## The thickness of a film with (110) faces at which HfTiSi2 (P2_1/m) reaches a target density of states near the Fermi level

We ask at which thickness of a film with (110) faces the density of states near the Fermi level of HfTiSi2 (P2_1/m) reaches 0.52 states/eV per atom within 0.01 states/eV per atom, and answer this with r2SCAN calculations in the unnamed plane-wave code. We use crystal structures that were previously relaxed with PBE. We compute this quantity only at 6, 9, 12 and 15.1 Å.

We start at 12 Å and obtain 0.58 states/eV per atom. Being too high, this result needs a second run to indicate the direction. At 15.1 Å, we obtain 0.52 states/eV per atom. The result meets the tolerance, and no further runs are needed.